At what share of As replaced by P does Ga3In3SbAs5 (Pm) reach a density of 5.248 g/cm³, to within 0.030 g/cm³? Calculations with PBE in VASP answer this. The set of possible runs is fixed: 0, 20, 60, 80 and 100 %.

A first calculation at 60 % yields 4.876 g/cm³.

This is below the target. With only one point, the direction is not yet clear, so we try 20 % next, which gives 5.130 g/cm³.

From a straight line through the last two runs, the target should lie near 1 %. A run at 0 %, the nearest setting on offer, gives 5.248 g/cm³.

That is within the tolerance, and the search is complete.